### Selecting from crystals of space group P3m1 by mean nearest-neighbour distance

The target is a mean nearest-neighbour distance of 2.58 Å, within 0.02 Å, among 9 crystals of space group P3m1. Each candidate is calculated separately with PBEsol in SIESTA 5.4.2. The candidates and their known mean atomic mass are as follows:

```
candidate    mean atomic mass (u)
TaNb2VN4                     59.2
Al3AsP2                      36.3
AlGaSbAs                     73.3
MgZnCdS3                     49.7
Ti3Ta3Al2C4                  65.7
YGaN2                        46.7
Si7Sn9                       79.1
AlIn2AsP2                    65.6
InNi3AgBi                   101.3
```

The choice is guided by earlier results for crystals of space group P3m1: where the mean atomic mass is higher, the mean nearest-neighbour distance is mostly larger as well.

Calculated first, MgZnCdS3 gives 2.41 Å.

Too low. Moving to a higher mean atomic mass, the next candidate is AlIn2AsP2 (65.6 u), which yields 2.51 Å.

Linear estimate from the last two results: a mean atomic mass of about 76.7 u. Next is Si7Sn9, nearest at 79.1 u, giving 2.58 Å.

The search therefore ends here with the crystal sought.